The question was which of 10 crystals of space group Pn-3m would give a formation energy of -0.09 eV/atom, with a tolerance of 0.02 eV/atom. Candidates were calculated one after the other with PET-MAD-S 1.6 in UPET 0.3.1. For all candidates, the mean atomic mass was available in advance, as listed in the following table.

| candidate | mean atomic mass (u) |
|---|---|
| Hg3As2 | 150.3 |
| Zn3Sb2 | 87.9 |
| Cd2HF3 | 47.1 |
| Hg3P2 | 132.7 |
| Hg3Bi2 | 203.9 |
| Ag2S | 82.6 |
| Mg3BeC2 | 17.7 |
| Zn3P2 | 51.6 |
| Cd2H3F | 41.1 |
| Hg3Sb2 | 169.1 |

We used a trend seen in earlier results for crystals of space group Pn-3m: a higher mean atomic mass mostly went with a higher formation energy. Zn3Sb2 was taken first, and its formation energy came out at 0.07 eV/atom. With the result too high, we chose Ag2S, whose mean atomic mass of 82.6 u was lower. Its calculation gave -0.08 eV/atom. This was the crystal we had been looking for, and the search ended there.